# Crystals of three elements: search for a given band gap

We searched 10 crystals of three elements for one with a band gap of 5.0 eV (within 0.1 eV). Candidates were calculated one after another with PBEsol in SIESTA.

The formation energy of each candidate was already known from earlier calculations and is listed below.

```
candidate  structure  formation energy (eV/atom)
Fe2AsCl          R3m                        0.08
Hf5GeN8           Pm                       -1.55
Si2Ge3Sn        C222                        0.06
Na6MnCl8       Fm-3m                       -1.84
Ni4SiGe3      P2_1/m                       -0.37
Pb3Se2S         Immm                       -0.63
Al2CuRh3      P4/mmm                       -0.73
ZrSi3O8         P3m1                       -2.84
Zr3Ge3N8        R-3m                       -0.86
CdPbSe2         R-3m                       -0.55
```

Earlier results had shown that, for crystals of three elements, the formation energy and band gap mostly move in opposite directions, a higher formation energy going with a smaller band gap. This informed the choice.

First calculated was Ni4SiGe3, with a band gap of 0.0 eV.

Since the result was too low, we chose ZrSi3O8, with a lower formation energy (-2.84 eV/atom). Its result was 5.0 eV.

The result was within the tolerance, and the search ended with this crystal.